**Screening crystals that contain gallium for a specified formation energy**

Find, among 11 crystals that contain gallium, one with a formation energy of -0.52 eV/atom within 0.06 eV/atom. Each candidate is calculated in turn with r2SCAN in the unnamed code. Start from volume per atom, known for each candidate from earlier calculations.

```
candidate,structure,volume per atom (Å³)
AlGaInP3,C222_1,22.073
Ca2GaSbO6,P4/mmm,11.820
YSc2Ga2N5,R3m,11.195
Al2GaIn2B3P8,Pm,18.007
Al2GaIn2Sb5,R3m,31.574
AlGa2SbAs2,Imm2,24.829
Lu5Y2GaN8,P4/mmm,13.286
YGaIn2N4,I4/mmm,12.470
GaWS4,C2/m,19.296
GaNiPdAs,Pmn2_1,14.904
ZrTi3Al3Ga,Pm,16.716
```

Earlier results for crystals that contain gallium show that a larger volume per atom mostly goes with a higher formation energy. This guides the choice. The search begins with YSc2Ga2N5, giving -1.26 eV/atom. Since the value is too low, Al2GaIn2B3P8 follows, its volume per atom being larger at 18.007 Å³. It yields -0.23 eV/atom. A linear estimate places the target at about 16.089 Å³ in volume per atom. Of the remaining crystals, ZrTi3Al3Ga (16.716 Å³) is nearest. Result: -0.46 eV/atom. Its value matches -0.52 eV/atom within the tolerance, so this is the crystal looked for.